We search 16 crystals of space group R-3m that contain oxygen for a minimum direct gap of 2.745 eV, within 0.100 eV. Each candidate needs its own calculation. These use HSE06 in VASP 6.6.1. The crystal structures were relaxed beforehand with PBE.

We already have the mean atomic mass of each candidate. The table shows these values.

| candidate | mean atomic mass (u) |
|---|---|
| LaCuO2 | 58.61 |
| MgZnO2 | 30.42 |
| BaNb2V2O11 | 37.56 |
| InAgO2 | 63.67 |
| HfSiO4 | 45.10 |
| Li2NbCo3O8 | 29.40 |
| Cu3AgO2 | 55.08 |
| Cs2O | 93.94 |
| Li2TaCo3O8 | 35.69 |
| AlAgO2 | 41.71 |
| Cs2Ga2SO3 | 60.67 |
| Li2Co3SbO8 | 31.46 |
| LiCoO2 | 24.47 |
| SnSiO4 | 35.13 |
| RhAgO2 | 60.69 |
| CuScO2 | 35.12 |

For crystals of space group R-3m that contain oxygen, earlier results link two properties. A higher mean atomic mass mostly comes with a smaller minimum direct gap. We pick candidates with this in mind.

First comes Cs2O. The calculated minimum direct gap is 1.893 eV. We are below the target. Next is InAgO2, with a lower mean atomic mass of 63.67 u. Its result is 2.370 eV. By a straight line through the last two results, we need a mean atomic mass of about 39.87 u. AlAgO2 has 41.71 u, the nearest value left. Its result is 4.409 eV. The last two results give a linear estimate. The target should lie at a mean atomic mass of about 59.63 u. Among those left, LaCuO2 is closest at 58.61 u. It yields 4.207 eV. Too high. We move to a higher mean atomic mass and choose RhAgO2 (60.69 u). The result is 2.456 eV. This is too low. So we pick a crystal with a lower mean atomic mass: Cs2Ga2SO3, with 60.67 u. It gives 3.334 eV. Look at the range of mean atomic mass that the search points to. It runs from 60.67 u to 60.69 u. This range follows from the results so far and from the rule that guided the search. None of the remaining candidates lies in it. Of all crystals tried in the six runs, RhAgO2 came nearest, at 2.456 eV. So the search ends without finding the wanted crystal.